Target: a strain normal to the plane of 1.228 % (tolerance 0.100 %) for La4Y2O9 (R3), to be reached by adjusting the biaxial strain in the (0001) plane. Method PBEsol, code unnamed. The choice of setting is restricted to -1, -0.5, +0.5 and +1 %.

Starting at +0.5 % gives -0.612 %. Value too low. The correction follows from the fact that a crystal that is stretched in a plane usually gets thinner across it, so -1 % is run next and gives 1.219 %. This is within the tolerance, and the search ends after two runs.